Among 12 crystals that contain sulfur, one with a mean nearest-neighbour distance of 2.517 Å, to within 0.020 Å, is sought. Each candidate is calculated in turn with rev-vdW-DF2 in VASP.

For each candidate, the mean atomic mass is known in advance:

| candidate | mean atomic mass (u) |
|---|---|
| ZrHf3S8 (R-3m) | 74 |
| Ge3SnAsS2Cl (Pm) | 64 |
| HfS3 (P2_1/m) | 69 |
| HfMoS4 (C2/m) | 67 |
| CoBiS3 (C2/m) | 73 |
| Sn2SbAsTe4S (C2/m) | 109 |
| SnS (Pnma) | 75 |
| In3Se2S (Cm) | 89 |
| NbW2MoS8 (P3m1) | 68 |
| Bi3SbTe2Se2S2 (Cm) | 123 |
| Ga5In3Se6S2 (P3m1) | 77 |
| Mo4Te5S3 (Pm) | 93 |

For crystals that contain sulfur, earlier results link the mean atomic mass to the mean nearest-neighbour distance: where the mean atomic mass is higher, the mean nearest-neighbour distance is mostly larger. The choice of candidates follows this.

A first calculation for Bi3SbTe2Se2S2 yields 2.875 Å.

This is too high, so a crystal with a lower mean atomic mass is next: Mo4Te5S3, at 93 u. It gives 2.542 Å.

A linear estimate from the last two results gives a mean atomic mass of about 91 u. Of the remaining candidates, In3Se2S (89 u) is closest. It yields 2.620 Å.

With In3Se2S, the result moves the wrong way despite the rule of thumb, so the mean atomic mass does not explain everything. The search proceeds. Since the value is above the target, Ga5In3Se6S2 is chosen for its lower mean atomic mass of 77 u. Its result is 2.518 Å.

This crystal meets the target of 2.517 Å, so the search stops here.